Finding a crystal with a given formation energy among crystals that contain zirconium

The question is which of 14 crystals that contain zirconium has a formation energy of -0.8243 eV/atom within 0.1000 eV/atom. To answer it, we calculate the formation energy with PBE in CP2K 2026.2, taking the candidates one by one. The table below gives the mean nearest-neighbour distance of every candidate, taken from earlier calculations.

| candidate | structure | mean nearest-neighbour distance (Å) |
|---|---|---|
| ZrWN2 | R-3m | 2.205 |
| Zr2HfSn3N8 | C2/m | 2.155 |
| CaZrS3 | R32 | 2.622 |
| ZrHf2C2N | P-3m1 | 2.279 |
| ZrCS | C2/m | 1.920 |
| ZrTi3Si4 | Pmm2 | 2.621 |
| ZrTa3Nb2Sn2 | Pmm2 | 2.724 |
| Zr2HfSnO8 | I-42m | 2.057 |
| BaCaZr2O6 | Imm2 | 2.199 |
| ZrTaGe2 | Pmmm | 2.717 |
| ZrHfSiGeS8 | I-4 | 2.298 |
| ZrHfNb2O8 | P422 | 2.025 |
| Zr3SiO8 | Cmmm | 1.944 |
| ZrZn3 | Fm-3m | 2.780 |

Our choice is guided by earlier results for crystals that contain zirconium, in which a larger mean nearest-neighbour distance mostly went along with a higher formation energy.

1. The search opens with Zr3SiO8, whose calculated formation energy is -3.0717 eV/atom.
2. Since the value is too low, the search turns to a larger mean nearest-neighbour distance, choosing ZrTi3Si4 (2.621 Å). It gives -0.5258 eV/atom.
3. Since the result is too high, ZrHfSiGeS8 comes next. Its mean nearest-neighbour distance of 2.298 Å is smaller. The calculation gives -0.8629 eV/atom.

With this result inside the tolerance, we have found the crystal we were looking for.